This search aimed to find, among 12 crystals that contain arsenic, one whose longitudinal speed of sound came within 0.09 km/s of 4.10 km/s. Each candidate was calculated in turn with SevenNet-l3i5 using SevenNet.

Each candidate's mean atomic mass was available in advance and is shown in the table below.

```
candidate      structure  mean atomic mass (u)
Al10GaInAs12        Amm2                    56
In2AsN             P-4m2                    80
Pb2Sb3AsO12         P312                    58
Al3GaIn2As3N3         Cm                    54
Cd4SiGe3As4P4         P1                    70
Al2AsP               R3m                    40
In6Sb3AsP2          Pmm2                    99
GaB2As3             P3m1                    53
Ba2Sc2As2C         P-6m2                    75
Ga2In3AsP4           R3m                    68
B4AsP3              Amm2                    26
Al4SbAsP2           Pmm2                    46
```

In selecting candidates, I relied on the trend found earlier for crystals that contain arsenic: those with a higher mean atomic mass mostly showed a lower longitudinal speed of sound. For the first candidate, Al10GaInAs12, the calculation gave a longitudinal speed of sound of 5.17 km/s. The value exceeded the target, and Ba2Sc2As2C, whose mean atomic mass of 75 u was higher, was calculated next. It gave 4.10 km/s. The search therefore ended with this crystal, which came within the tolerance of the target.